It is to be determined which of 11 films that contain oxygen reaches an ionisation energy of 7.00 eV, with a tolerance of 0.10 eV. The calculations are run one candidate at a time in the unnamed plane-wave code, with r2SCAN.

The mean nearest-neighbour distance of each candidate, known from earlier calculations, is listed in the table below.

| candidate | crystal structure | film | mean nearest-neighbour distance (Å) |
|---|---|---|---|
| NbVO5(010) | Cm | 7.4 Å | 1.7263 |
| Li2SiO3(110) | Cmc2_1 | 9.2 Å | 1.6849 |
| Na3BiO4(100) | I-42m | 5.2 Å | 2.0672 |
| ZrTiO4(110) | C2/m | 3.7 Å | 1.8565 |
| MgVO3(110) | Cmcm | 9.3 Å | 1.7785 |
| Sc6TeO12(11-20) | R-3 | 9.2 Å | 1.9636 |
| SnPb3O6(11-20) | R-3 | 5.9 Å | 2.0801 |
| LaNbO4(101) | I4_1/a | 4.9 Å | 1.9184 |
| Si2N2O(110) | Cmc2_1 | 4.7 Å | 1.6266 |
| WO3(100) | P4/ncc | 10.5 Å | 1.7764 |
| Sc2O3(10-11) | P-3m1 | 10.3 Å | 1.9826 |

The candidates were chosen with the help of a trend seen in earlier results for films that contain oxygen: where the mean nearest-neighbour distance is larger, the ionisation energy is mostly lower.

NbVO5(010) is calculated first, and its ionisation energy comes out as 7.31 eV. With the result above the target, WO3(100) is calculated next, as its mean nearest-neighbour distance of 1.7764 Å is larger. This yields 8.97 eV. Against the rule of thumb, WO3(100) led further from the target, which shows that more than the mean nearest-neighbour distance matters. The search is continued nonetheless. Since the value is too high, a larger mean nearest-neighbour distance is looked for. Sc6TeO12(11-20) (1.9636 Å) is chosen and gives 5.46 eV. Fitting a straight line to the last two results gives a mean nearest-neighbour distance of about 1.8815 Å. So ZrTiO4(110) is next, at 1.8565 Å. Its result is 7.67 eV. The linear estimate from the last two results is a mean nearest-neighbour distance of about 1.8890 Å. The remaining candidate nearest to that is LaNbO4(101), at 1.9184 Å, and it gave 7.04 eV. The search is complete at this point. The crystal sought is this one, found after five runs.